Among 15 crystals that contain cobalt, we look for one that reaches a net spin moment per atom of 0.97 μB, within 0.05 μB, calculating each candidate with LDA in SIESTA 5.4.2. We know the volume per atom of each candidate from earlier calculations, and the table shows these values.

```
candidate   structure  volume per atom (Å³)
Hf2CoPd       Heusler                  15.9
CoIrSb2O6        P4mm                  11.4
CoCuAgIr         P3m1                  13.0
TaCo        CsCl type                  13.4
CoCu          WC type                  10.5
CoF2           rutile                  10.8
Fe2CoNi          P2/m                  10.2
Co2CuAg         P-6m2                  11.9
Co5Re3           Pmm2                  11.7
BaCo2AsP         I4mm                  17.4
CoPdPtW          Pmmm                  13.4
ZnCoTe2           R3m                  23.7
MnZn3Be3Co      P-4m2                  10.1
Co5Rh            C2/m                  10.6
CoNi2       CdI2 type                  10.0
```

The choice follows a trend from earlier results for crystals that contain cobalt: those with a larger volume per atom mostly have a smaller net spin moment per atom.

Starting with CoCu, we find a net spin moment per atom of 0.73 μB. The value falls short, so the search moves to a smaller volume per atom. CoNi2, at 10.0 Å³, returns 0.93 μB. This value meets the target of 0.97 μB, so the search has found its crystal.